This page records a search for the biaxial strain in the (0001) plane that brings the band gap of Al2InN3 (P3m1) to 1.114 eV (tolerance 0.010 eV), using PBEsol as implemented in ABINIT 10.8.3. Results can be obtained at -3, -1.5, 0, +1.5 and +3 %, but not at intermediate or further settings.

The first run, at −1.5 %, gives 1.046 eV. The value is too low. To establish which way to move, a further run is made at 0 %, with the result 1.118 eV. This result is close enough to the target, within the stated tolerance, and the search ends at this point. If the results are interpolated, the exact value of 1.114 eV is expected at about −0.08 %.